We have 10 single layers and want the one whose ionisation energy is 5.926 eV, give or take 0.100 eV. Using LDA in Quantum ESPRESSO, we compute the ionisation energy candidate by candidate. Before these calculations, the crystal structures were relaxed with a different method, rev-vdW-DF2. We start from known values. Earlier calculations give the following band gaps:

```
candidate  band gap (eV)
WTe2                1.11
WSe2                1.61
Pb2TeSe             0.80
GeSnTe2             0.71
ZnCl2               4.32
MoO3                1.62
WS2                 1.87
ZnPtO2              0.62
BN                  4.55
PbSb2Te4            0.72
```

The choice is guided by earlier results for single layers, in which those with a larger band gap mostly have a higher ionisation energy.

Starting with PbSb2Te4, we get 5.332 eV.

Too low, so we move to a larger band gap and try WTe2 (1.11 eV), which gives 4.905 eV.

WTe2 does not follow the rule of thumb, as its result lies further from the target. So the band gap alone does not settle it, and we continue. Since the result is below the target, we pick WS2, with a larger band gap of 1.87 eV. Result: 5.946 eV.

That matches 5.926 eV within the tolerance, so this crystal is our answer.